Tuning the density of BaZrAl2O6 (P4/mmm) by pressure

The aim is to find the pressure that gives BaZrAl2O6 (P4/mmm) a density of 6.5 g/cm³, to within 0.1 g/cm³. Runs with PBEsol in SIESTA settle the question. Runs are available only at the following settings: 0, 5, 10 and 20 GPa.

The first run, at 0 GPa, gives 6.0 g/cm³. Going to 10 GPa is the natural next step, because the value is too low and pressure raises the density. The run at 10 GPa gives 6.3 g/cm³.

A linear estimate based on the last two runs suggests 16.7 GPa. Since 20 GPa is the nearest setting available, that is where the next run goes. It gives 6.5 g/cm³. This is close enough to 6.5 g/cm³, so no further runs are needed.